**Which of the crystals that contain manganese has the wanted volume per atom**

The search covers 9 crystals that contain manganese, looking for a volume per atom of 15.3 Å³ give or take 0.2 Å³. Each candidate is calculated in turn, with PBE+U in VASP 6.6.1.

Below are the candidates and their already known mean atomic mass.

```
candidate    structure  mean atomic mass (u)
Mn4TlNi3O12       Im-3                  39.6
Mn3Co9O16        P-4m2                  34.0
BaSr2Mn3O9    P6_3/mmc                  41.4
MgMnZn8O10        P3m1                  38.1
MnHgF3            Cmcm                  62.5
MnTlCu2F7         C2/c                  47.2
MnNiO3             R-3                  32.3
MnFe3SiO7         P6_3                  30.2
Zr3MnO8           Fmm2                  38.1
```

Among crystals that contain manganese, a higher mean atomic mass has mostly gone with a larger volume per atom in earlier results. The search uses this as a guide, within crystals that contain manganese. BaSr2Mn3O9 is calculated first and gives 12.2 Å³. Since the value is too low, MnTlCu2F7 is chosen for its higher mean atomic mass of 47.2 u. Its result is 14.8 Å³. Below the target, so the search moves to a higher mean atomic mass. MnHgF3, with 62.5 u, gives 17.0 Å³. The search stops here without a result. The target was 15.3 Å³. Going by the rule and the values gathered, the mean atomic mass should lie between 47.2 u and 62.5 u, yet no candidate still to be tried falls within those bounds. MnTlCu2F7 came closest, at 14.8 Å³.